For Na2O (antifluorite), the task is to tune the share of O replaced by S until the lattice parameter a is 6.3146 Å, within 0.0500 Å. Each setting is calculated with PBE in CP2K 2026.2. We can run the calculation at 0, 25, 75 and 100 %, but not at settings between these values.

At 100 %, the starting point, the result is 6.5799 Å.

The first run already used the setting at the end of the range, and its value came out too high. Only settings on one side remain, so the next run used 75 %, which gave 6.3407 Å. This result is inside the tolerance, so the search is complete.